Transverse speed of sound across crystals that contain phosphorus: finding a crystal with a set value

Among 10 crystals that contain phosphorus, we search for one with a transverse speed of sound of 5.1 km/s within 0.1 km/s, calculating each candidate separately with PET-OMat-S+D3(BJ) in UPET 0.3.1. Before starting, we collect the mean nearest-neighbour distance of each candidate from earlier calculations in a table.

| candidate | mean nearest-neighbour distance (Å) |
|---|---|
| B4AsP3 (R3m) | 1.9564 |
| Cd2Ge2AsP3 (C2) | 2.4001 |
| In3AsP2 (Pmm2) | 2.5688 |
| Ga3SbAsP (Cm) | 2.4392 |
| Al4As3P (R3m) | 2.4167 |
| GaIn4AsP4 (Cm) | 2.4860 |
| Ga3AsP2 (Imm2) | 2.3712 |
| Cd2Sn2AsP3 (C2) | 2.5425 |
| In2AsP (Cm) | 2.5761 |
| B4Sb2AsP (I-42m) | 2.0639 |

Here we rely on earlier results for crystals that contain phosphorus, in which a larger mean nearest-neighbour distance mostly goes together with a lower transverse speed of sound. The first candidate is Ga3AsP2, whose transverse speed of sound comes out as 3.2 km/s. As the value falls short of the target, the next candidate should have a smaller mean nearest-neighbour distance. This is B4Sb2AsP, at 2.0639 Å, which gives 4.3 km/s. Too low, then. Next is B4AsP3, whose mean nearest-neighbour distance of 1.9564 Å is smaller, and it yields 6.3 km/s. Here the search ends without a result. By the rule that guided it and the outcome of the three runs, the wanted mean nearest-neighbour distance lies between 1.9564 Å and 2.0639 Å. Since none of the untried candidates falls in that interval, there is nothing left to compute. The closest value obtained was 4.3 km/s, for B4Sb2AsP.